Matching a set band gap across crystals of space group R3 that contain oxygen

Candidates are calculated one after another until one has a band gap of 4.44 eV, within 0.20 eV. The pool holds 12 crystals of space group R3 that contain oxygen. The method is PBEsol in the unnamed plane-wave code. Earlier calculations give the formation energy of each candidate. The table lists these values.

```json
[
  {"candidate": "MgZnGeSnO6", "formation energy (eV/atom)": -1.8980},
  {"candidate": "FeRuBi2O6", "formation energy (eV/atom)": -1.1095},
  {"candidate": "MgZnSi2O6", "formation energy (eV/atom)": -2.5424},
  {"candidate": "Ti2AlGaO6", "formation energy (eV/atom)": -2.6202},
  {"candidate": "LaScAlGaO6", "formation energy (eV/atom)": -3.0079},
  {"candidate": "Fe3TeO6", "formation energy (eV/atom)": -1.0847},
  {"candidate": "YAlIn2O6", "formation energy (eV/atom)": -2.4325},
  {"candidate": "MgCdGeSnO6", "formation energy (eV/atom)": -1.7922},
  {"candidate": "AlFe2BiO6", "formation energy (eV/atom)": -1.6028},
  {"candidate": "NaZr2BiO6", "formation energy (eV/atom)": -2.6544},
  {"candidate": "LiTa2AgO6", "formation energy (eV/atom)": -2.3724},
  {"candidate": "Cu2GeSnO6", "formation energy (eV/atom)": -1.1567}
]
```

Among crystals of space group R3 that contain oxygen, a higher formation energy mostly goes with a smaller band gap. This rule comes from earlier results. It is used to pick the next candidate. First, Fe3TeO6 is calculated. It gives 0.00 eV. A result that is too low calls for a lower formation energy. The candidate NaZr2BiO6 has −2.6544 eV/atom. It yields 3.20 eV. This is below the target. The next candidate should have a lower formation energy. The choice is LaScAlGaO6 (−3.0079 eV/atom), which gives 4.58 eV. This result meets the target of 4.44 eV. The search ends with this crystal.